### Setting the volume per atom of Ti2NbCN2 (Amm2) by adjustment of the biaxial strain in the (100) plane

For Ti2NbCN2 (Amm2), the aim is a volume per atom of 9.857 Å³, within 0.020 Å³, and the quantity to be varied is the biaxial strain in the (100) plane. The calculations were carried out at the PET-OMAD-S level in UPET. Calculations are, however, available only at -1, -0.5, 0, +0.5 and +1 %, so the answer must be drawn from these settings alone.

Starting at 0 %, one obtains 9.933 Å³. Because stretching a crystal usually gives it more volume, a value that is too high indicates which side of the range to explore. The next run, at −1 %, yields 9.772 Å³. A straight line through the last two runs reaches the target at about −0.47 %. The nearest available setting is −0.5 %, which gives 9.854 Å³. After three runs, the setting −0.5 % yields 9.854 Å³, which satisfies the target of 9.857 Å³.